# Determination of the thickness of a film with (110) faces at which InSb (zinc blende) attains a specified band gap

This record addresses the following question: at which thickness of a film with (110) faces does the band gap of InSb (zinc blende) reach 0.8 eV, within 0.1 eV? The answer is determined by calculations with PBE in VASP 6.6.1. The search is restricted to the computed settings, namely 4.7, 9.4, 14.1 and 18.8 Å.

At 14.1 Å, the initial calculation yields 0.4 eV. Being too low, the result calls for a second run. With no direction known from one run, 18.8 Å is chosen, giving 0.2 eV.

The change went in the wrong direction. The search therefore turns to 4.7 Å, which gives 1.0 eV. With the target enclosed by the runs at 4.7 Å and 14.1 Å, the next calculation is at 9.4 Å, which gives 0.7 eV. This value lies within the tolerance of the target, and the search stops after four runs.